For SiGeSn2 (P-4m2), we look for the pressure at which the lattice parameter c equals 5.8628 Å to within 0.0090 Å. Each run uses PBEsol in GPAW. Calculations can be done at 0, 1.5, 3, 4.5 and 6 GPa only, which sets the resolution of the answer.

At 4.5 GPa, the first result is 5.9041 Å.

The current result is too high, and pressure usually shortens the lattice parameters. The search accordingly continues with 6 GPa and obtains 5.8676 Å. That meets the target of 5.8628 Å within the tolerance. The search ends after two runs.